### Locating a target formation energy among crystals that contain lead

The task is to pick, from 13 crystals that contain lead, a crystal with a formation energy of −2.723 eV/atom within 0.100 eV/atom. We calculate the formation energy with LDA in VASP, one candidate at a time. Earlier calculations give the volume per atom for every candidate, as listed in the following table.

```
candidate          structure  volume per atom (Å³)
SnPbO3      cubic perovskite                13.201
HfPbO3      cubic perovskite                13.555
SnPbTe2                 R-3m                31.508
Ge9Pb                    R3m                23.873
Pb4TeSe3                Imm2                35.134
ZnPbF4                  Cmmm                14.890
SrZrTiPbO6               I-4                12.559
AlCuPbAs2               Pmmm                24.698
RbNaPb2I6             P4/mmm                46.614
VSnPbC                  P3m1                19.775
PbTiO3                I4/mcm                11.758
Fe3RuPb4                  R3                17.681
TiSnPb2O6               I4/m                12.424
```

Since earlier results for crystals that contain lead show that a larger volume per atom mostly goes with a higher formation energy, this trend serves as a guide in the search.

Starting with RbNaPb2I6, we obtain −1.042 eV/atom. Being above the target, this points to a smaller volume per atom, so we try Pb4TeSe3 at 35.134 Å³. It yields −0.331 eV/atom. With Pb4TeSe3 the result moved away from the target, so the volume per atom does not account for everything. Since the result is too high, we move to Fe3RuPb4, whose volume per atom of 17.681 Å³ is smaller. Its result is 0.568 eV/atom. Here the rule of thumb fails: Fe3RuPb4 lies further from the target, which shows that the volume per atom is not the only factor. Being above the target, this points to a smaller volume per atom, so we try PbTiO3 at 11.758 Å³. It yields −2.675 eV/atom. That settles the search: this crystal is the one that was looked for.